Using PBEsol in VASP, candidates from 12 crystals of space group C2/m that contain bismuth are calculated one after another to find an effective electron mass of 0.24 mₑ, within 0.02 mₑ. From earlier calculations, the band gaps of the candidates are as follows.

```json
[
  {"candidate": "Na2BiSbTe4", "band gap (eV)": 0.75},
  {"candidate": "Ca2TaBiO6", "band gap (eV)": 2.25},
  {"candidate": "Sc3BiN4", "band gap (eV)": 0.56},
  {"candidate": "Ca2BiSbO6", "band gap (eV)": 2.18},
  {"candidate": "Sr2BiSbO6", "band gap (eV)": 2.00},
  {"candidate": "BaYbMg4Bi4", "band gap (eV)": 0.34},
  {"candidate": "CaYbMg4Bi4", "band gap (eV)": 0.49},
  {"candidate": "NaLi2Bi3S6", "band gap (eV)": 1.34},
  {"candidate": "BiS2", "band gap (eV)": 0.90},
  {"candidate": "K4AgAuBi2", "band gap (eV)": 0.94},
  {"candidate": "Y2Cu3BiO6", "band gap (eV)": 2.30},
  {"candidate": "Bi4NClO4", "band gap (eV)": 0.59}
]
```

In earlier results for crystals of space group C2/m that contain bismuth, the effective electron mass is mostly larger where the band gap is larger. This is used to choose the next candidate. For Y2Cu3BiO6, the first candidate, the effective electron mass comes out as 2.05 mₑ. With the result too high, CaYbMg4Bi4 is chosen for its smaller band gap of 0.49 eV. It yields 0.04 mₑ. From a linear estimate through the last two results, the target lies near a band gap of 0.67 eV. The closest remaining candidate is Na2BiSbTe4, at 0.75 eV, which gives 0.13 mₑ. Drawing a straight line through the two latest results gives a band gap of about 1.07 eV. Among the remaining crystals, K4AgAuBi2 (0.94 eV) is nearest, with a result of 0.25 mₑ. With this result, the crystal sought has been found.